## Candidates among crystals that contain arsenic for a specified effective hole mass

Using SCAN in VASP 6.6.1, I calculate the effective hole mass of one candidate at a time, looking among 12 crystals that contain arsenic for a value of 2.92 mₑ within 0.04 mₑ. The crystal structures were relaxed beforehand with PBEsol.

Earlier calculations give the minimum direct gap of each candidate:

| candidate | structure | minimum direct gap (eV) |
|---|---|---|
| Ga2InAs2P | I-4m2 | 0.68 |
| AlInAs2 | Pmn2_1 | 1.00 |
| SnAsO3 | Fm-3m | 1.14 |
| Li6AsN | P-6m2 | 1.70 |
| Al2BAsN4 | Cm | 1.98 |
| AlGa5As6 | P31m | 0.86 |
| Al2Ga5As6P | R3m | 1.09 |
| Al6Sb5As | Cm | 1.24 |
| B5SbAs2P2 | I-4m2 | 0.54 |
| Al3As2P | Cmc2_1 | 2.43 |
| Ga5SbAs2P2 | I-4m2 | 0.72 |
| Li3AsO4 | Pmn2_1 | 4.86 |

Within crystals that contain arsenic, earlier results link a larger minimum direct gap to a larger effective hole mass in most cases. I let this steer the search.

The first candidate is Li6AsN, and its effective hole mass comes out as 0.48 mₑ.

Too low. I pick Li3AsO4, with a larger minimum direct gap of 4.86 eV, and get 2.90 mₑ.

This crystal meets the target, which ends the search after two runs.